Identifying a crystal with a prescribed band gap among crystals that contain aluminium

The goal was to identify which of 10 crystals that contain aluminium has a band gap of 1.560 eV to within 0.090 eV. For this purpose, the band gap was calculated with PBEsol+D3(BJ) in GPAW, one candidate after another. Prior to these calculations, the crystal structures were relaxed with PBE.

The known values of the mean atomic mass for the candidates are collected in the following table.

```
candidate	structure	mean atomic mass (u)
Al2S3	R-3c	30.0
AlH3	R-3c	7.5
Al3Ga2As3P2	Imm2	50.7
AlIn2Sb3	P3m1	103.7
AlIn3Sb4	Pmm2	107.3
AlGa3In4Sb4As4	R3m	92.6
AlGaIn2Se6	R3	80.0
MgZnAl4O8	F-43m	23.3
Al2Ga2Sb3As	Fmm2	79.2
Zn2Al2GaInO8	Cm	35.5
```

Among crystals that contain aluminium, earlier results indicate that a higher mean atomic mass is mostly accompanied by a smaller band gap. This relation was used to select the next candidate.

The initial calculation, for Al2S3, gives 2.354 eV. As the value lies above the target, the search continued with Al3Ga2As3P2, which has a higher mean atomic mass of 50.7 u and gives 1.248 eV. Going by a linear estimate through the last two results, the target lies at a mean atomic mass near 44.9 u. Among the remaining crystals, Zn2Al2GaInO8 is closest with 35.5 u, and it gives 1.685 eV. With the aim of reaching 1.560 eV, the search was guided by a rule that, together with the values computed so far, narrows the mean atomic mass of the wanted crystal to between 35.5 u and 50.7 u. Since no candidate left untried has a mean atomic mass in this window, the search stops at this point. In three runs, the nearest value was 1.685 eV, found for Zn2Al2GaInO8.